I am looking for a crystal among 11 films with (10-10) faces whose electron affinity is 2.98 eV, within 0.07 eV. Each candidate is calculated in turn with LAK in VASP. The structures used here come from earlier relaxations with PBE.

Below, the candidates are listed with their band gap, taken from earlier calculations.

| candidate | crystal structure | film | band gap (eV) |
|---|---|---|---|
| AlP(10-10) | wurtzite | 10.1 Å | 2.5 |
| Pb6SeS5(10-10) | P-3m1 | 7.4 Å | 1.3 |
| ZnS(10-10) | wurtzite | 16.7 Å | 3.0 |
| SiC(10-10) | P6_3mc | 10.7 Å, H-capped | 3.4 |
| MgTe(10-10) | – | 12 Å, Te at the surface | 3.1 |
| Mg3Te2Se(10-10) | – | 12 Å, Se at the surface | 3.1 |
| InSb(10-10) | wurtzite | 8.1 Å | 1.0 |
| AlN(10-10) | wurtzite | 13.5 Å | 3.1 |
| Na2LiF3(10-10) | P-3m1 | 11.0 Å | 5.9 |
| LuF3(10-10) | P-3m1 | 13.4 Å | 7.4 |
| Mg3Te2S(10-10) | – | 12 Å, S at the surface | 3.1 |

For films with (10-10) faces, earlier results suggest that a larger band gap mostly goes with a smaller electron affinity, and the choice of candidates follows this.

1. First candidate: LuF3(10-10), with an electron affinity of 2.08 eV.
2. Too low, so I pick Na2LiF3(10-10), whose band gap is smaller at 5.9 eV. Its result is 1.29 eV.
3. Na2LiF3(10-10) does not follow the rule of thumb: its result moved away from the target. So band gap is not the whole story. The search goes on. Since the value is too low, a smaller band gap is needed. ZnS(10-10) has 3.0 eV and gives 3.40 eV.
4. The last two results, on a straight line, call for a band gap near 3.6 eV. SiC(10-10) comes closest with 3.4 eV and gives 1.87 eV.
5. That is too low, so the next candidate should have a smaller band gap: Mg3Te2Se(10-10), with 3.1 eV. It gives 3.01 eV.

The search is complete after five runs, since this crystal is the one that was looked for.